# Crystals that contain phosphorus: locating a target minimum direct gap

We seek, among 15 crystals that contain phosphorus, a crystal whose minimum direct gap is 0.972 eV to within 0.100 eV. Each candidate is calculated in turn using G0W0@PBE in VASP. These calculations start from structures relaxed with PBEsol.

The mean atomic mass is already known for each candidate:

| candidate | structure | mean atomic mass (u) |
|---|---|---|
| Ga3AsP2 | I-4m2 | 57.67 |
| AlGaAsP | Pmm2 | 50.65 |
| LaAlAsP | P3m1 | 67.95 |
| Ga4SbAs2P | Pmm2 | 72.68 |
| AlGa2P3 | P3m1 | 43.23 |
| Al2In2AsP3 | Pm | 56.43 |
| Al2SbP | P3m1 | 51.67 |
| Ca3PCl3 | Pm-3m | 36.79 |
| Ga4AsP3 | P-4m2 | 55.84 |
| BPO4 | I-4 | 17.63 |
| Na4HgP2 | R-3m | 50.64 |
| GaIn2P3 | P3m1 | 65.38 |
| Al4As3P | Cm | 45.46 |
| AlGaAsP | Pm | 50.65 |
| CaCd2P2 | P-3m1 | 65.37 |

The choice is guided by a trend seen in earlier results for crystals that contain phosphorus: a higher mean atomic mass mostly comes with a smaller minimum direct gap.

1. We begin with BPO4 and obtain 10.703 eV.
2. This result is too high. A crystal with a higher mean atomic mass is tried next. That is Ga4SbAs2P, with a mean atomic mass of 72.68 u. It gives 0.994 eV.

The search therefore ends with this crystal.